# Finding a crystal with a target net spin moment per atom among crystals of space group P4/mmm

This search runs through 11 crystals of space group P4/mmm, one LDA calculation in Quantum ESPRESSO 7.5 at a time, until a net spin moment per atom of 0.30 μB, within 0.04 μB, turns up. The structures come from an earlier relaxation with PBE.

The following table collects the density of states near the Fermi level of each candidate, as known from earlier calculations.

\begin{tabular}{lr}
\hline
candidate & DOS within 0.2 eV of the Fermi level (states/eV per atom) \\
\hline
NiPt & 1.63 \\
TiCrN2 & 0.51 \\
CrMoC2 & 0.75 \\
Sr2FePtO6 & 0.52 \\
MnAl2Ni & 0.49 \\
Ba2NbCoO6 & 0.29 \\
MnFeNi6 & 0.79 \\
Fe3Pt2 & 1.27 \\
NbFePb2O6 & 0.28 \\
Sr2FeOsO6 & 0.48 \\
Ba2HfVO6 & 0.30 \\
\hline
\end{tabular}

Earlier data on crystals of space group P4/mmm suggest that the density of states near the Fermi level and the net spin moment per atom rise together: a higher density of states near the Fermi level mostly comes with a larger net spin moment per atom. The choice of candidates follows this. The first candidate is Sr2FeOsO6, and its net spin moment per atom comes out at 0.48 μB. Too high. We turn to Ba2NbCoO6, whose density of states near the Fermi level is lower at 0.29 states/eV per atom, and obtain 0.31 μB. That matches the target of 0.30 μB, and the search ends after two runs.